The question addressed here is which biaxial strain in the (001) plane gives Ti2Ga2GeSn (P4mm) a density of 6.543 g/cm³, to within 0.020 g/cm³. Runs are carried out with MACE-MPA-0 in MACE. The available runs are restricted to -3.6, -2.4, -1.2 and 0 %.

The search begins at -3.6 %, where the value is 6.916 g/cm³. It is known that stretching a crystal usually lowers its density. With the present value too high, the search therefore moves to -2.4 %, which returns 6.796 g/cm³. The last two points, joined by a straight line, meet the target at around +0.1 %. Taking the nearest available setting, 0 %, the result is 6.557 g/cm³. This falls within tolerance, so the search is complete after three runs.